Task: find the biaxial strain in the (001) plane that gave GaSb (zinc blende) a bulk modulus of 62.91 GPa, to within 0.60 GPa. The calculations were done with PBEsol in Quantum ESPRESSO. Only -3.6, -2.4, -1.2 and 0 % were open to calculation, so the answer had to be chosen from among these values.

At -1.2 %, the first calculation gave 55.19 GPa.

The value was too low. Since one run could not tell us the direction, we tried 0 % next and obtained 51.73 GPa.

The linear estimate from the last two runs was about -3.9 %. The closest setting available was -3.6 %, and it gave 62.82 GPa.

The result was close enough to 62.91 GPa, within the tolerance, and the search stopped here.